The share of Ga replaced by Ti that gives AlGa3O6 (R3) a chosen lattice parameter c

At which share of Ga replaced by Ti does the lattice parameter c of AlGa3O6 (R3) reach 13.645 Å? A deviation of 0.006 Å is allowed. The runs use MACE-MPA-0 in MACE. The settings at which a calculation may be performed are restricted to 0, 33.3, 66.7 and 100 %.

Start at 0 %. The result is 13.442 Å. The first value was too low. It came from a setting at the end of the range. Every other setting lies on the same side. We try 66.7 % and get 13.661 Å. Now the target is enclosed by the runs at 0 % and 66.7 %. The next setting, 33.3 %, sits between them. It gives 13.646 Å. The value is close enough to the target. No further runs are needed. For exactly 13.645 Å, interpolation between the runs gives about 33.1 %.